**Searching crystals that contain phosphorus for a wanted band gap**

The question was which of these 15 crystals that contain phosphorus has a band gap of 0.677 eV, give or take 0.070 eV. I ran the candidates one by one with PBE+D4 in CP2K 2026.2. Before these runs, the structures were relaxed with a different method, PBE. For guidance I used the mean atomic mass, which is known for all of them:

```
candidate      structure  mean atomic mass (u)
In3AsP2             P4mm                 80.22
Ga3AsP2             P4mm                 57.67
Al5As3P2             R3m                 42.16
Al2GaAs2P           Imm2                 50.75
AlGa4Sb3AsP           Cm                 77.71
Mg2Zn2Si4P3N5         P1                 28.42
Al4SbAsP2             Cm                 45.82
Al3As2P           C222_1                 43.63
BaGaCuP2           I-4m2                 66.51
GaBPN                R3m                 31.38
In2SbP              R-3m                 95.59
Al6SbAsP4             Cm                 40.21
AlGa5P2N4           P3m1                 41.13
GaInAsP              R3m                 72.61
AlGa4P5             Imm2                 46.07
```

Earlier results for crystals that contain phosphorus show that those with a higher mean atomic mass mostly have a smaller band gap. I used that to pick the next candidate. I started with AlGa5P2N4, which gave 0.000 eV. The result was below the target. So I went to a lower mean atomic mass and chose Mg2Zn2Si4P3N5 (28.42 u). That gave 1.801 eV. The last two results, on a straight line, call for a mean atomic mass near 36.35 u. Among the remaining crystals, Al6SbAsP4 is closest with 40.21 u. Its result was 0.696 eV. That matches 0.677 eV within the tolerance. This is the one. It took three runs.